**Screening crystals of space group C2 for a given band gap**

Which of these 14 crystals of space group C2 comes to a band gap of 2.3 eV, within 0.2 eV? Each is calculated in turn with r2SCAN using the unnamed plane-wave code.

Previous calculations supply the following values of formation energy:

```
candidate      formation energy (eV/atom)
Lu4SO5                            -3.4947
Si2GeO6                           -2.5918
NaCuH2O2                          -1.0207
Mg2Cd2HgSe5                       -0.9376
Ge3SnSe8                          -0.3298
K4MoCO6                           -1.7742
Ag5Sn                              0.0141
Mg2ZnCd2HgTe6                     -0.6611
Nb6Si2CO3                         -0.9506
K2Ag2SiGeO6                       -1.6753
Al2Ag2SeS3                        -0.8827
Li4TiCO6                          -2.3428
Ga3AsP2O12                        -2.0915
K4TiCO6                           -2.1438
```

Previous work on crystals of space group C2 shows that their formation energies and band gaps mostly move in opposite directions, which guides the selection.

For Ga3AsP2O12, calculated first, the result is 4.7 eV. The result is above the target. We turn to Al2Ag2SeS3, whose formation energy is higher at -0.8827 eV/atom, and obtain 2.3 eV. Its value matches the target of 2.3 eV within the tolerance, so this is the crystal the search looked for.